### Finding the biaxial strain in the (100) plane that gives SiGe4 (C2/m) a desired in-plane stress

The question here is at which biaxial strain in the (100) plane the in-plane stress of SiGe4 (C2/m) reaches -1.696 GPa, within 0.200 GPa. Calculations with PET-OMat-S in UPET are used to answer it. Calculations are available only at the following settings: -1.6, -0.8, +0.8 and +1.6 %.

At -1.6 %, the first run gives -2.421 GPa. With the result too low, we can rely on a simple physical fact: more stretching needs more tensile stress. The setting that this suggests next is -0.8 %, and it gives -1.190 GPa. The two neighbouring settings -1.6 % and -0.8 % bracket the target of -1.696 GPa, and neither comes within the tolerance. The nearer result belongs to -0.8 % and equals -1.190 GPa. Drawing a straight line between the two results suggests that the target would be reached at about -1.13 %.